I wanted to find the pressure at which CoPd3Si3Ge (Pm) has a lattice parameter b of 3.3274 Å (tolerance 0.0030 Å), so I ran SIESTA with PBE at several settings. I can't choose the setting freely. The runs can be done at 0, 2, 4 and 8 GPa and at no other values.

My first run, at 0 GPa, gave 3.3552 Å. The last result was too high, and since pressure usually shortens the lattice parameters, 4 GPa was the sensible next setting. That run gave 3.3200 Å. The results at 0 GPa and 4 GPa enclose the target, and a run at 2 GPa between them gave 3.3370 Å. I could not find a setting within the tolerance. The target, 3.3274 Å, lies between what I got for 2 GPa and for 4 GPa, which are next to each other in the list. 4 GPa is closer, with 3.3200 Å, and linear interpolation suggests the target would be reached near 3.1 GPa.